### Adjusting biaxial strain in the (0001) plane to bring Si3Ge3N8 (P-6) to a target minimum direct gap

Aim of these runs: find the biaxial strain in the (0001) plane at which the minimum direct gap of Si3Ge3N8 (P-6) comes to 2.8 eV within 0.1 eV. Method: PBEsol, program: Quantum ESPRESSO 7.5. I can only run the calculations at -1.6, -0.8, 0, +0.8 and +1.6 %.

First run at −0.8 %: 3.3 eV. That is too high, and one run does not tell me which way to move, so I try 0 % next. It gives 3.2 eV. The value moved toward the target without reaching it, so I continue to +0.8 % and get 3.0 eV. From a straight line through the last two runs the target should lie at about +1.60 %. At +1.6 %, the closest I can use, I get 2.8 eV. Close enough to 2.8 eV. I stop the search after four runs.